A search over the strain along [010] under uniaxial stress for a desired mean nearest-neighbour distance in SiC (Imm2)

This section seeks the strain along [010] under uniaxial stress for which SiC (Imm2) attains a mean nearest-neighbour distance of 1.7382 Å, allowing a deviation of 0.0005 Å. The mean nearest-neighbour distance is calculated with LDA using SIESTA. Runs were possible at -1.5, -0.75, 0, +0.75 and +1.5 % only, and the discussion below is confined to these settings.

A first run is made at 0 %, yielding 1.7405 Å. At −0.75 %, the calculation gives 1.7381 Å. This setting was selected because the preceding value was too high and because stretching a crystal usually moves its atoms apart. The deviation from the target is within the tolerance. The search is accordingly complete after two runs.